For Zn3GaInO6 (R3m), the pressure giving a density of 6.141 g/cm³ within 0.020 g/cm³ is located by calculations with WC in SIESTA. Calculations are available only at the following settings: 0, 3, 6 and 12 GPa.

Starting at 0 GPa, the calculation returns 6.045 g/cm³. It is known that pressure raises the density. As the value was too low, the search moved to 3 GPa, and the result was 6.149 g/cm³. The result agrees with the target of 6.141 g/cm³ within the tolerance, so no further runs were made. By interpolation between the runs, the value 6.141 g/cm³ corresponds to about 2.77 GPa.